The aim was to identify the strain along [100] under uniaxial stress at which HfSi2N4 (Cc) has a volume per atom of 10.769 Å³, within 0.010 Å³. To this end, PBE calculations were carried out with the unnamed code. Only the settings -3.6, -2.4, -1.2 and 0 % could be sampled in the calculations.

A first run at -3.6 % gave 10.703 Å³. The value obtained so far was too low. Since stretching a crystal usually gives it more volume, the search moved to -2.4 %, which gave 10.774 Å³. This is within the tolerance, and the search was therefore ended.